The aim was to find the thickness of a film with (100) faces at which the band gap of KAg2AsO4 (I-42m) reached 0.448 eV, within 0.020 eV. Calculations with PBEsol in the unnamed plane-wave code were used. Runs were possible only at 5.9, 8.8, 11.8 and 14.7 Å.

The search started at 5.9 Å, which gave 0.861 eV.

The search opened at an extreme setting. The value there exceeded the target, so the next run moved inward to 11.8 Å, which yielded 0.454 eV.

As this lay within the tolerance, the search stopped here, having used two runs.